## Which of the crystals of space group Pmmm had the shear modulus we wanted

The question was which of 12 crystals of space group Pmmm had a shear modulus of 68.9 GPa, within 4.0 GPa. We calculated the shear modulus one candidate at a time, with PET-OMat-S in UPET.

Earlier calculations had already given us the volume per atom of all the candidates. They are listed here.

```
candidate    volume per atom (Å³)
GaFe2Cu2Ag3                  14.6
ZrAlB4                        9.5
Nd2Zn3Tl3                    24.6
AlNiCuIr                     12.6
CuRh3                        13.6
FeCoCuPd                     12.6
ZrTiSiGe                     17.2
Zn6Ni5Au                     12.7
TiNbAl2                      16.5
Hf2TiRuN4                    10.8
MnCo3                        10.8
TaVO4                        11.6
```

Earlier results for crystals of space group Pmmm showed that those with a larger volume per atom mostly had a lower shear modulus. We used that to guide the choice.

First up was ZrTiSiGe. Its shear modulus was 28.9 GPa. With the result below the target, we chose FeCoCuPd, which had a smaller volume per atom at 12.6 Å³, and got 65.4 GPa. That result met the target, and we were done after two runs.